Searching crystals of space group P3m1 for a crystal with a chosen mean nearest-neighbour distance

The task is to pick out, among 13 crystals of space group P3m1, one with a mean nearest-neighbour distance of 2.10 Å, within 0.04 Å. Each candidate is calculated in turn with rev-vdW-DF2 in VASP 6.6.1.

The table below lists the mean atomic mass of each candidate, which is already known.

```
candidate,mean atomic mass (u)
Ga8P3N5,45.05
Sn4Te6SeS,112.62
ZrHf3Se4S4,89.23
Ti2W2TeSe7,95.32
CuReSe2S2,78.64
Sn4Te7Se,120.58
Sc2MnGeTe5,95.05
LiBiNF,62.23
ZrSn2Se3S3,73.53
ZrHfTiSe6,87.93
ZrSn4Se2S8,65.37
WGeSeS3,71.94
AlBiSb2Te5,124.16
```

In earlier calculations on crystals of space group P3m1, a higher mean atomic mass has mostly been accompanied by a larger mean nearest-neighbour distance, which gives the search a sensible direction.

The calculation begins with ZrSn4Se2S8 and returns 2.61 Å.

The value lies above the target. A lower mean atomic mass is needed, and Ga8P3N5, with 45.05 u, gives 2.07 Å.

This is within the tolerance of the target value, so this crystal is the answer.